This search aims to identify, among 9 crystals that contain molybdenum, one whose electron–phonon coupling constant equals 0.722 within 0.020. The electron–phonon coupling constant of each candidate is computed individually with r2SCAN in the unnamed plane-wave code.

Values of the Fermi velocity from earlier calculations are available for all candidates and are collected below.

| candidate | structure | mean Fermi velocity (×10⁵ m/s) |
|---|---|---|
| Ir3Mo | P-6m2 | 4.90 |
| Nb2Mo | P-3m1 | 5.60 |
| NbAlMo2 | P4/mmm | 3.93 |
| TaW2Mo | F-43m | 7.59 |
| Mo2SiC | P-6m2 | 4.51 |
| Ti2RuMo | Heusler | 4.87 |
| TiMo3 | Immm | 5.07 |
| NbMo3 | Immm | 7.36 |
| ZrTiIrMo | F-43m | 3.78 |

For crystals that contain molybdenum, the electron–phonon coupling constant is mostly smaller where the Fermi velocity is higher, according to earlier results. This relation informs the selection. The first candidate is NbAlMo2, with a calculated electron–phonon coupling constant of 0.661. As the value is too low, a candidate with a lower Fermi velocity is selected, namely ZrTiIrMo, with 3.78 ×10⁵ m/s. Its result is 0.732. The result matches the target of 0.722 within the tolerance, so this crystal is the one sought, found after two runs.